The objective was a density of 6.268 g/cm³, within 0.300 g/cm³, from one of 11 crystals of space group Cmmm. Candidates were calculated one after another in VASP with LDA. The table below gives the known mean atomic mass for every candidate.

<table>
<tr><th>candidate</th><th>mean atomic mass (u)</th></tr>
<tr><td>AlW</td><td>105.4</td></tr>
<tr><td>LiLa4CuO8</td><td>53.9</td></tr>
<tr><td>FeCo</td><td>57.4</td></tr>
<tr><td>HfSi</td><td>103.3</td></tr>
<tr><td>GaMoO4</td><td>38.3</td></tr>
<tr><td>MnNi2Cu</td><td>59.0</td></tr>
<tr><td>AgAuPd2</td><td>129.4</td></tr>
<tr><td>AlRe2B2</td><td>84.2</td></tr>
<tr><td>HfV2WO8</td><td>49.4</td></tr>
<tr><td>TiSnO4</td><td>38.4</td></tr>
<tr><td>Ti2SiGe</td><td>49.1</td></tr>
</table>

Previous results for crystals of space group Cmmm had shown that a higher mean atomic mass was mostly accompanied by a higher density, and the next pick was based on this. The initial candidate, AlRe2B2, yielded a density of 13.394 g/cm³. With the result too high, the search moved to a lower mean atomic mass: GaMoO4 (38.3 u), which gave 6.239 g/cm³. The result met the target of 6.268 g/cm³ within the tolerance, so this was the crystal being sought.